**Identifying, among crystals that contain cadmium, a crystal with a given formation energy**

To find which of 15 crystals that contain cadmium reaches a formation energy of -0.25 eV/atom to within 0.06 eV/atom, candidates were calculated in turn using PBEsol as implemented in the unnamed code. For all candidates, the mean atomic mass is known beforehand, as shown below.

```
candidate,mean atomic mass (u)
Cd2Co3Ni3N2 (Pmmm),60.57
Zn3CdS4 (Pmm2),54.60
CdIrSi3 (I4mm),77.78
ZnCd3Te2SeS (Cm),96.11
Cd2H2BrClO2 (P3m1),46.77
ZnCdGe2O6 (R3),41.90
Zn3CdSe2S2 (R3m),66.33
CdPbTe2 (Pmc2_1),143.70
Cd2SiO4 (I4/mmm),45.27
Cd2AsH (P4/mmm),75.19
NaLi5CdBr8 (Immm),53.96
AlCd2AgO4 (I-42m),52.96
K2ZnCdAs2 (P-6m2),67.64
Mg2CdWTe6 (Pmmn),111.05
CdCu2SiSe4 (Aem2),72.93
```

Among crystals that contain cadmium, a higher mean atomic mass has in earlier results mostly gone with a higher formation energy, which served as a guide in choosing the next candidate.

1. The search begins with Zn3CdS4, which gives -0.77 eV/atom.
2. The value being too low, the search turns to Cd2AsH, which has a higher mean atomic mass (75.19 u). Its calculated value is 0.19 eV/atom.
3. A straight line through the last two results puts the target at a mean atomic mass of about 65.75 u. Of the remaining candidates, Zn3CdSe2S2 comes closest with 66.33 u, and it gives -0.69 eV/atom.
4. A linear estimate from the two latest results places the target near a mean atomic mass of 70.76 u. The nearest remaining crystal is CdCu2SiSe4 (72.93 u), which yields -0.27 eV/atom.

Its result meets the target of -0.25 eV/atom within the tolerance, which identifies it as the crystal sought.